Among 11 crystals that contain arsenic, one with a minimum direct gap of 0.56 eV, within 0.05 eV, is sought. Candidates are calculated one at a time with r2SCAN in VASP. The crystal structures were relaxed beforehand with PBEsol.

The known mean atomic masses of the candidates are listed below.

| candidate | structure | mean atomic mass (u) |
|---|---|---|
| AlGa4As4P | R3m | 63.65 |
| In7As3P4 | Cm | 82.31 |
| NaSrAs | P-62m | 61.84 |
| Al4As3P | R3m | 45.46 |
| Al7SbAs6 | I-4m2 | 54.30 |
| K4CdAs2 | R-3m | 59.81 |
| Lu2AsN | P3m1 | 109.72 |
| Pt4SbAs7 | R3 | 118.88 |
| Ga2InAs3 | P3m1 | 79.84 |
| Al2In5As5P2 | R3m | 76.04 |
| AlGa4AsP4 | Imm2 | 50.47 |

The choice rests on earlier results for crystals that contain arsenic, in which a higher mean atomic mass mostly comes with a smaller minimum direct gap.

Calculated first, K4CdAs2 gives a minimum direct gap of 1.11 eV.

That lies above the target. Choosing a higher mean atomic mass leads to Ga2InAs3, at 79.84 u, which gives 0.28 eV.

The last two results, joined by a straight line, suggest a mean atomic mass of about 73.08 u. Among the remaining crystals, Al2In5As5P2 at 76.04 u is closest. It gives 0.73 eV.

Going by the results so far and the rule that guided the search, the wanted crystal should have a mean atomic mass between 76.04 u and 79.84 u. None of the untried candidates lies in that range, so the search ends here. The closest result came from Al2In5As5P2, with 0.73 eV.